Target: a refractive index of 2.04, within 0.03, among 12 crystals that contain calcium. Candidates are calculated sequentially with PBEsol in the unnamed code.

For reference, the table below lists the band gap of every candidate, taken from earlier calculations.

| candidate | structure | band gap (eV) |
|---|---|---|
| CaGeO3 | R-3 | 3.91 |
| CaMg2ZnCd2S6 | Cm | 2.07 |
| Ba2Sr2CaO5 | Cm | 2.33 |
| Ca3NbVO8 | Cm | 3.54 |
| Ba2SrCaO8 | Immm | 2.49 |
| Ca2MgS3 | Cc | 3.43 |
| CaBr2 | Pnnm | 4.51 |
| CaAl2Te4 | P-42m | 1.16 |
| CaSiF6 | Fm-3m | 7.53 |
| BaSr3CaO5 | Cm | 2.50 |
| CaIn2O4 | spinel | 2.08 |
| Ba2CaTi3O9 | P-3m1 | 1.82 |

For crystals that contain calcium, earlier calculations indicate that a lower refractive index mostly accompanies a larger band gap. The candidates are ranked accordingly.

The calculation for Ca3NbVO8, the first candidate, yields a refractive index of 1.96. Since the value is too low, BaSr3CaO5 is tried next because of its smaller band gap of 2.50 eV. Its result is 2.00. Linear estimate for the band gap at the target: about 1.46 eV. Nearest remaining candidate: CaAl2Te4, at 1.16 eV, giving 2.50. From the last two results, a linear estimate places the target at about 2.39 eV in band gap. Among those left, Ba2Sr2CaO5 is nearest, with 2.33 eV, and returns 2.02. This crystal meets the target of 2.04, which concludes the search after four runs.